**Matching a target ionisation energy within films that contain fluorine**

This section identifies a crystal among 12 films that contain fluorine whose ionisation energy equals 8.92 eV within 0.10 eV. Each candidate is calculated in turn with PBEsol in SIESTA 5.4.2. The table below gives the mean nearest-neighbour distance of every candidate from earlier calculations.

```
candidate        crystal structure                   film  mean nearest-neighbour distance (Å)
BaSrI2F2(11-20)               R-3m                  8.5 Å                                 2.83
MgF2(100)                   rutile                  4.6 Å                                 1.94
PbF2(010)                     Pnma                  3.9 Å                                 2.34
Cs2PtBr4F2(110)                  –  8 Å, F at the surface                                 2.47
ZnCdPF(11-20)                P-6m2                  8.1 Å                                 2.33
BaSrF4(11-20)                 R-3m                  6.5 Å                                 2.48
CaF2(010)                   Pmc2_1                 16.7 Å                                 2.24
SrF2(311)                 fluorite                  8.8 Å                                 2.36
NaF(001)                 rock salt                 13.9 Å                                 2.32
CsAsF6(11-20)                  R-3                  3.7 Å                                 1.95
KF(001)                  rock salt                 13.6 Å                                 2.62
CaHfO2F2(11-20)                R3m                  7.4 Å                                 2.07
```

The choice of candidates follows a trend seen in earlier results for films that contain fluorine. In these, a larger mean nearest-neighbour distance usually comes with a lower ionisation energy.

SrF2(311) comes first, with a calculated ionisation energy of 6.16 eV. Since the result is too low, the next candidate has a smaller mean nearest-neighbour distance. MgF2(100) (1.94 Å) gives 8.98 eV. With this result inside the tolerance, the search identifies this crystal and concludes after two runs.